The aim was to find which of 14 crystals that contain nitrogen had a minimum direct gap of 2.33 eV, within 0.10 eV. The minimum direct gap was calculated with r2SCAN in the unnamed code for one candidate at a time. The calculations used structures that had previously been relaxed with PBEsol. Values of the mean atomic mass, already known for every candidate, are given in the table below.

| candidate | mean atomic mass (u) |
|---|---|
| MgGeN2 (R-3m) | 31.24 |
| MgSiN2 (I-42d) | 20.10 |
| Sc2GaIn2N5 (R3m) | 45.93 |
| Si3N4 (I-43d) | 20.04 |
| Sc4GaInN6 (Pm) | 37.37 |
| B2SbN3 (C2/m) | 30.90 |
| Sc2GaInN4 (P2_1/m) | 41.31 |
| Sn3N4 (P31c) | 58.88 |
| Ge3N4 (P31c) | 39.13 |
| Mg4Si2GeSnN8 (P1) | 28.55 |
| Sc4AlInN6 (Pm) | 33.81 |
| YSc4InN6 (Pm) | 38.97 |
| TiSiN2O (Cc) | 23.99 |
| Al2GaInN4 (I-4) | 36.82 |

Among crystals that contain nitrogen, a higher mean atomic mass had been found mostly to go with a smaller minimum direct gap in earlier results. The search made use of this trend.

Mg4Si2GeSnN8 was calculated first, and its minimum direct gap was found to be 3.41 eV. To lower the result, a candidate with a higher mean atomic mass was selected, namely Al2GaInN4 (36.82 u). It gave 2.55 eV. A straight line through the last two results put the target at a mean atomic mass of about 38.94 u. Of the candidates left, YSc4InN6 came nearest, at 38.97 u, and it gave 0.92 eV. Being too low, the result led to the choice of Sc4GaInN6, a crystal with a lower mean atomic mass of 37.37 u, which yielded 1.49 eV. The search, which comprised four runs in total, did not produce the wanted crystal. Its guiding rule and the results obtained up to that point required a mean atomic mass from 36.82 u to 37.37 u, and no remaining candidate met this condition. The nearest result, 2.55 eV, belonged to Al2GaInN4.